# Step by step: screening films that contain gallium for their surface energy

The task is to pick, from 12 films that contain gallium, the one whose surface energy is 1.950 J/m² within 0.060 J/m². We work through the candidates one by one, using r2SCAN in the unnamed code. From earlier calculations, we already know the mean nearest-neighbour distance of each candidate. They are listed here.

| candidate | crystal structure | film | mean nearest-neighbour distance (Å) |
|---|---|---|---|
| AlGaAsN(11-20) | P3m1 | 5.3 Å | 2.01 |
| Ga4BSb2As3(11-20) | R3m | 8.0 Å | 2.39 |
| Ga2CO(11-20) | R3m | 6.6 Å | 1.91 |
| AlGaInP3(010) | Imm2 | 9.9 Å | 2.38 |
| Ga3As2P(100) | I-4m2 | 6.0 Å | 2.39 |
| GaInN2(11-20) | R-3m | 4.7 Å | 2.13 |
| Zn2GaNO2(100) | Cmc2_1 | 9.6 Å | 1.91 |
| GaPt(001) | P2_13 | 9.9 Å | 2.55 |
| GaN(110) | zinc blende | 9.5 Å | 1.90 |
| AlGa4InN6(010) | Cm | 4.9 Å | 1.87 |
| GaP(110) | zinc blende | 21.1 Å | 2.35 |
| ScAl2GaP4(110) | P4/mmm | 10.3 Å | 2.48 |

Earlier results tell us something helpful about films that contain gallium: those with a larger mean nearest-neighbour distance mostly have a lower surface energy. We let this guide the search.

First up is Zn2GaNO2(100), for which we obtain 0.953 J/m².

Too low. The next candidate should have a smaller mean nearest-neighbour distance, so we take AlGa4InN6(010), at 1.87 Å, and get 1.944 J/m².

After two runs, we have our answer: AlGa4InN6(010), with 1.944 J/m², meets the target of 1.950 J/m².